Here is a search problem. For MgCu2 (cubic Laves), at which pressure does the volume per atom come to 13.43 Å³ within 0.06 Å³? The runs use PBEsol in VASP. Only the settings 0, 3, 6, 9 and 12 GPa are open to us, so we work with these.

Run one is at 0 GPa and yields 13.94 Å³. So far the result is too high. Here it helps that pressure lowers the volume per atom. Following that, we move to 6 GPa, which gives 13.25 Å³. Since the target falls between the runs at 0 GPa and 6 GPa, the next setting is 3 GPa, in between. The result is 13.57 Å³. Neither 3 GPa nor 6 GPa gives a result within the tolerance, although the target of 13.43 Å³ lies between them and they are neighbouring settings. The nearer one is 3 GPa, at 13.57 Å³. If we join the two results with a straight line, the target is reached at about 4.3 GPa.